Search among crystals of space group Pmmm that contain nitrogen for a chosen shear modulus

Among 11 crystals of space group Pmmm that contain nitrogen, which has a shear modulus of 165.4 GPa, within 2.0 GPa? To find out, we calculated the shear modulus of one candidate at a time with PBEsol in the unnamed plane-wave code.

The table below gives the formation energy for each candidate, as obtained in earlier calculations.

| candidate | formation energy (eV/atom) |
|---|---|
| ZrHf3N4 | -1.892 |
| Sc3InN4 | -1.472 |
| Ti3MoN4 | -1.533 |
| Ti3NbN4 | -1.741 |
| Y3Sc4GaN8 | -1.641 |
| Hf3VN4 | -1.656 |
| Li5MoAsPN | -0.499 |
| ZrHfTi2N4 | -1.856 |
| Y3Sc4InN8 | -1.621 |
| Hf3NbN4 | -1.710 |
| Sc3GaN4 | -1.548 |

For crystals of space group Pmmm that contain nitrogen, earlier results indicate that the shear modulus is mostly lower where the formation energy is higher. The choice of candidates follows this trend.

We started with ZrHfTi2N4, which gives 178.3 GPa. The value lies above the target. A crystal with a higher formation energy is therefore next: Ti3NbN4, whose formation energy is -1.741 eV/atom. It gives 199.0 GPa. For Ti3NbN4, the value moved away from the target instead of toward it. Clearly the formation energy is not the only factor, but the search goes on. Since the result is too high, we moved to a higher formation energy and calculated Sc3InN4 (-1.472 eV/atom), obtaining 137.2 GPa. The linear estimate based on the last two results is a formation energy of about -1.595 eV/atom. We therefore calculated Y3Sc4InN8, whose formation energy of -1.621 eV/atom is the closest among those left, and obtained 128.9 GPa. The rule of thumb fails for Y3Sc4InN8, whose result lies further from the target. The formation energy alone does not determine the outcome, so we proceed with further candidates. Since the result is too low, we moved to a lower formation energy and calculated Hf3NbN4 (-1.710 eV/atom), obtaining 166.7 GPa. This crystal therefore meets the requirement, and no further candidates need to be calculated.